This entry tracks a search over biaxial strain in the (010) plane for Sc2Ta2GaAs (F222). The target is a volume per atom of 18.672 Å³ within 0.040 Å³, and each run uses PBE in the unnamed plane-wave code. Runs can be done at -1.6, -0.8, 0, +0.8 and +1.6 % only.

First run at 0 %: 18.269 Å³.

Current result is too low, and stretching a crystal usually gives it more volume. That points to +1.6 %, which comes out at 18.650 Å³. Close enough to 18.672 Å³. Done after two runs.